We search 13 films with (100) faces that contain oxygen for an ionisation energy of 8.603 eV, allowing 0.100 eV. The ionisation energy of each candidate is computed separately with PBEsol in SIESTA. Earlier calculations already provide the mean nearest-neighbour distance for every candidate, listed here.

```
candidate        crystal structure                     film  mean nearest-neighbour distance (Å)
Hf3Ti2O10(100)                   –   9 Å, Ti at the surface                               1.9774
TiSiO4(100)                   Cmmm                    6.3 Å                               1.7594
Hf3Sn2O10(100)                   –   9 Å, Sn at the surface                               2.0883
SiO2(100)                   rutile                   10.6 Å                               1.7488
Hf2Ti2SeO7(100)                  –  12 Å, Se at the surface                               1.9572
HfO2(100)                 I4_1/amd                    6.0 Å                               1.9770
CsCuO(100)                    Cmcm                    5.9 Å                               2.1464
ZrHfO4(100)                  I-4m2                    8.1 Å                               1.9899
GeSnO4(100)                      –   10 Å, O at the surface                               1.9250
ZrO2(100)                 P4_2/nmc                    5.4 Å                               2.0668
YClO(100)                   P4/nmm                    7.8 Å                               2.3845
TiO2(100)                 P4_2/mnm                    6.9 Å                               1.8712
KIO3(100)                   P2_1/m                    8.3 Å                               2.0418
```

Candidates are chosen using a trend seen in earlier results for films with (100) faces that contain oxygen. Those with a larger mean nearest-neighbour distance mostly show a lower ionisation energy.

Starting with GeSnO4(100), we obtain 7.770 eV. The result falls short of the target. We move to a smaller mean nearest-neighbour distance and take TiO2(100) (1.8712 Å), which yields 7.676 eV. Against the rule of thumb, TiO2(100) took the value further from the target. The mean nearest-neighbour distance alone does not decide the outcome, and we go on. To raise the value, the next candidate has a smaller mean nearest-neighbour distance. This is TiSiO4(100) at 1.7594 Å, giving 7.855 eV. Since the value is below the target, we turn to SiO2(100), with a smaller mean nearest-neighbour distance of 1.7488 Å. It returns 8.558 eV. That meets the target of 8.603 eV within the tolerance. The search ends here, after four runs.